Here we have 12 crystals of space group P3m1 that contain tin, and we want the one whose mean nearest-neighbour distance is 2.4801 Å, within 0.0200 Å. We'll compute mean nearest-neighbour distance candidate by candidate with r2SCAN in GPAW. We start from the mean atomic mass of each candidate, which is already known:

| candidate | mean atomic mass (u) |
|---|---|
| Si5Sn3 | 62.07 |
| MgSnAs2 | 73.21 |
| MgSn2O3 | 51.62 |
| Ge5Sn2Pb | 100.97 |
| Si2GeSn | 61.88 |
| TiGeSnC | 62.80 |
| GeSnPb2 | 151.44 |
| Ge3Sn2Pb7 | 158.81 |
| Y2MgAg2Sn | 89.43 |
| SiGe7Sn4 | 84.28 |
| SiSn | 73.40 |
| Si4GeSn3 | 67.64 |

In crystals of space group P3m1 that contain tin, the trend from earlier results is that the mean nearest-neighbour distance is mostly larger where the mean atomic mass is higher. We'll let that guide the choice.

1. We start with SiGe7Sn4, and its mean nearest-neighbour distance comes out at 2.5257 Å.
2. Too high. Next is SiSn, whose mean atomic mass is lower at 73.40 u, and it gives 2.5194 Å.
3. The value being too high, the search turns to Si4GeSn3, which has a lower mean atomic mass (67.64 u). Its calculated value is 2.5069 Å.
4. Since the result is above the target, we pick Si5Sn3 with its lower mean atomic mass of 62.07 u. That gives 2.4914 Å.

This one meets the target of 2.4801 Å within the tolerance, which makes it the crystal we were after.